**Finding the strain along [010] under uniaxial stress that gives Pd2Pt4Si2Ge (Immm) a set density**

We sought the strain along [010] under uniaxial stress at which the density of Pd2Pt4Si2Ge (Immm) reached 13.30 g/cm³ to within 0.01 g/cm³, using PBEsol calculations in VASP. The available runs covered -1.5, 0, +1.5 and +3 % and no other settings.

Starting at 0 %, we obtained 13.27 g/cm³.

The value was too low. Since stretching a crystal usually lowers its density, the next run used -1.5 %, which gave 13.30 g/cm³. It was within the tolerance, so the search stopped there.